Using PBE in the unnamed plane-wave code, we calculate the volume per atom of Ta3Mn3Sb2 (Pmm2) at several settings of the share of Mn replaced by Hf, looking for the one that gives 18.82 Å³ within 0.20 Å³. Runs are available at 0, 33.3, 66.7 and 100 % and at no other settings.

To begin, we try 33.3 %. The result is 17.63 Å³. This falls short of the target. To find out which way to move, we make a second run at 100 %, which gives 20.01 Å³. A linear estimate from the last two runs points to about 67 %. The nearest setting available is 66.7 %, and there the result is 18.84 Å³. That result is close enough to 18.82 Å³, and we can stop.